Among 8 crystals that contain zirconium, which one has a shear modulus of 112.5 GPa, within 3.0 GPa? Calculations with MACE-MPA-0 in MACE 0.3.16 check one candidate at a time.

The table below gives the volume per atom for each candidate. The values come from earlier calculations.

\begin{tabular}{lr}
\hline
candidate & volume per atom (Å³) \\
\hline
Zr6CO (P312) & 18.668 \\
ZrHf2Cr2N5 (R3m) & 10.596 \\
ZrTaNbRu3 (P4mm) & 16.733 \\
Zr2TiMoSi8 (P2) & 15.030 \\
Ba2ZrTiSe6 (Fm-3m) & 27.626 \\
ThZr2O6 (C2/m) & 15.201 \\
ZrHf5C3N3 (Cm) & 12.203 \\
ScZrAl6 (Fm-3m) & 17.253 \\
\hline
\end{tabular}

Earlier results for crystals that contain zirconium help here. In these, the shear modulus is mostly lower when the volume per atom is larger. The calculation for ZrTaNbRu3 comes first. It gives a shear modulus of 48.3 GPa. The result is below the target. We pick a crystal with a smaller volume per atom. This is ZrHf2Cr2N5, at 10.596 Å³. It gives 114.1 GPa. So this is the crystal we wanted. It meets 112.5 GPa.